Which of the crystals that contain hafnium has the wanted band gap

The goal is a band gap of 3.94 eV, with a tolerance of 0.20 eV, among 10 crystals that contain hafnium. We work through them one by one with PBEsol calculations in Quantum ESPRESSO 7.5. Before these calculations, the crystal structures had already been relaxed with LDA. Here's the mean atomic mass of each candidate, known before we start.

```
candidate   structure  mean atomic mass (u)
HfVW2N2          P4mm                 104.2
Ba2HfPbO6      P4/mmm                  75.6
Sr2HfPbO6        Amm2                  65.7
HfO2           rutile                  70.2
HfMoN2          P-3m1                  75.6
BaSrHfTiO6       Pmm2                  54.7
HfSi             Pnma                 103.3
Zr3HfO8          C222                  48.3
ZrHfTeSO2        P2_1                  76.9
Hf5CN4           R-3m                  96.0
```

Earlier results for crystals that contain hafnium show that those with a higher mean atomic mass mostly have a smaller band gap. That gives us a way to choose the next candidate.

First we calculate HfVW2N2. The result is 0.00 eV. The value is below the target, so we move to BaSrHfTiO6, with its lower mean atomic mass of 54.7 u. It gives 2.59 eV. We're under the target, so the next candidate should have a lower mean atomic mass. Zr3HfO8 has 48.3 u, and it comes out at 4.04 eV. The result for Zr3HfO8 is 4.04 eV, which meets the target after three runs altogether.